The biaxial strain in the (001) plane at which the in-plane stress of SiGe (P2_1/m) reaches −2.146 GPa, within 0.400 GPa, was determined from PBEsol calculations performed with VASP. The available settings are restricted to -2.4, -1.2, +1.2 and +2.4 %.

At +2.4 %, a value of 4.133 GPa was obtained.

The value obtained so far was too high. Since more stretching needs more tensile stress, the search moved to −1.2 %, which gave −2.260 GPa.

The search was completed after two runs, the setting −1.2 % giving −2.260 GPa, which satisfies the target.

Exactly −2.146 GPa would be reached at approximately −1.14 %, as estimated by interpolation between the runs.